Which of 12 crystals that contain titanium had a density of 3.513 g/cm³, within 0.200 g/cm³? We calculated one candidate after another with PBE in SIESTA.

The known mean atomic mass of all candidates is given below.

| candidate | mean atomic mass (u) |
|---|---|
| TiW2MoSi8 (P-1) | 61.3 |
| TiIrO4 (I-4m2) | 50.7 |
| Hf2Ti4CN (P-3m1) | 71.8 |
| MgTi (R-3m) | 36.1 |
| KSrTiBiO6 (F-43m) | 48.0 |
| TiSiN2 (R-3m) | 26.0 |
| ZrTi3O8 (P2/m) | 30.2 |
| ZrTi2TaSi4 (Pmmm) | 60.0 |
| Ti3SiC4 (P-43m) | 27.5 |
| Ti2TaRuSi4 (Pmmm) | 61.3 |
| Ti4AlSnC2 (P-6m2) | 45.1 |
| TiRePb2O6 (Fm-3m) | 74.4 |

In earlier results for crystals that contain titanium, the density was mostly higher when the mean atomic mass was higher. The candidates were chosen with this in mind.

The density of TiIrO4, the first candidate, was 6.870 g/cm³. The value exceeded the target, so we moved to a lower mean atomic mass and took Ti3SiC4 (27.5 u), which gave 3.597 g/cm³. This was the crystal being looked for, and the search ended there.